Using r2SCAN in GPAW, we search for the strain along [001] under uniaxial stress at which the uniaxial stress of GaIn3Se4 (I-42m) equals 1.0 GPa, give or take 0.1 GPa. Since calculations could be done at -1.5, -0.75, +0.75 and +1.5 % only, the question must be answered among these values.

A first calculation at +0.75 % yields 0.5 GPa.

+1.5 % is the next choice: the value is too low, and more stretching needs more tensile stress. It yields 1.0 GPa. This lies within the tolerance, so 1.0 GPa counts as reached after two runs in total.